Setting the volume per atom of Co2Ni2As3P (Pmm2) by pressure

The aim here is to find the pressure at which Co2Ni2As3P (Pmm2) has a volume per atom of 12.51 Å³, give or take 0.06 Å³. Each run uses PBEsol in VASP. The available settings are limited to 0, 5, 10, 15 and 20 GPa.

We start at 5 GPa, which gives 12.78 Å³. 15 GPa comes next, because the value is too high and pressure lowers the volume per atom. This run gives 12.22 Å³. A linear estimate from the last two runs points to about 9.8 GPa. The closest setting we can use is 10 GPa, and it gives 12.48 Å³. Close enough to 12.51 Å³, so no further runs are needed.

The table that follows gathers the runs described above, listed in the order they were made.

| pressure (GPa) | volume per atom (Å³) |
|---|---|
| 5 | 12.78 |
| 15 | 12.22 |
| 10 | 12.48 |